We look for the biaxial strain in the (001) plane that gives Ge2Sb2S5 (Cm) a strain normal to the plane of 1.1 %, within 0.1 %. Each run is an r2SCAN calculation in VASP 6.6.1. Runs were possible at a fixed set of settings only. These were -2, -1, +1 and +2 %.

The first run is at −1 %. It gives 0.4 %. The search tries −2 % next and gets 1.1 %. The reason for this choice is simple. The value was too low, and a crystal that is stretched in a plane usually gets thinner across it. This is close enough to the target of 1.1 %. The search stops after two runs.